The biaxial strain in the (11-20) plane at which GaN (wurtzite) reaches a target minimum direct gap

The minimum direct gap of GaN (wurtzite) is calculated at several values of biaxial strain in the (11-20) plane with PBEsol in Quantum ESPRESSO 7.5, until it reaches 2.01 eV to within 0.02 eV. The settings open to calculation are limited to -1.6, -0.8, 0, +0.8 and +1.6 %.

At 0 %, the first calculation gives 1.90 eV.

The value is below the target. One run alone does not indicate the direction, so a second is made at +1.6 %, giving 1.62 eV.

A straight line through the last two runs reaches the target at about −0.63 %. The nearest available setting is −0.8 %, which gives 1.95 eV.

The last two runs, joined by a straight line, reach the target at approximately −1.24 %. The next run is therefore at −1.6 %, which gives 2.00 eV.

This meets the target within the tolerance, so the search is complete after four runs.